Target band gap of MgCd2HgSe4 (Cm): search over thickness of a film with (010) faces

Sought: the thickness of a film with (010) faces that gives MgCd2HgSe4 (Cm) a band gap of 1.42 eV, within 0.03 eV. All runs were made with PBEsol in GPAW 26.7.0. No settings other than 4.3, 6.4, 8.6 and 10.7 Å were considered in the calculations.

A first run is made at 6.4 Å. It gives 1.52 eV. This is too high, and the direction cannot be told from one run, so a second run is made at 10.7 Å, giving 1.27 eV. With the target between the values at 6.4 Å and 10.7 Å, 8.6 Å is chosen next, giving 1.41 eV. The target 1.42 eV is thereby reached within the tolerance, and no further runs were made.